# Selecting from crystals that contain boron by cohesive energy

The search covers 11 crystals that contain boron and looks for a cohesive energy of 4.4 eV/atom ± 0.1 eV/atom. Each candidate gets its own AFQMC calculation in the unnamed code with VASP 6.6.1. Structure relaxation precedes these calculations and uses HSE06. The mean atomic mass of every candidate is already known:

| candidate | structure | mean atomic mass (u) |
|---|---|---|
| LiBS2 | I-42d | 20 |
| BP | wurtzite | 21 |
| LiAgB2S4 | I-4 | 33 |
| LiAgB2Se4 | I-4 | 57 |
| B2AsP | Cm | 32 |
| BAs | wurtzite | 43 |
| LiAgB2O4 | I-4 | 25 |
| AgBS2 | I-42d | 46 |
| B4AsP3 | Cm | 26 |
| AlB2SbAs2 | P3m1 | 53 |
| AlB2SbP2 | P3m1 | 39 |

Earlier results for crystals that contain boron show a trend: as the mean atomic mass grows, the cohesive energy mostly falls. This trend steers the choice of the next candidate.

1. The candidate LiAgB2O4 goes first and gives 5.5 eV/atom.
2. The value is too high. Next comes AlB2SbAs2, with a higher mean atomic mass of 53 u, and it gives 4.0 eV/atom.
3. By a straight line through the last two results, the target lies near a mean atomic mass of 46 u. Closest among those left is AgBS2 with 46 u, and it gives 4.1 eV/atom.
4. From a straight line through the last two points, the target falls at a mean atomic mass of about 25 u. We take B4AsP3 (26 u), the nearest one left, and get 5.1 eV/atom.
5. A linear estimate points to a mean atomic mass of roughly 40 u. The closest remaining candidate is AlB2SbP2, with 39 u. It yields 4.3 eV/atom.

The result for AlB2SbP2 comes out at 4.3 eV/atom, close enough to 4.4 eV/atom, and ends the search.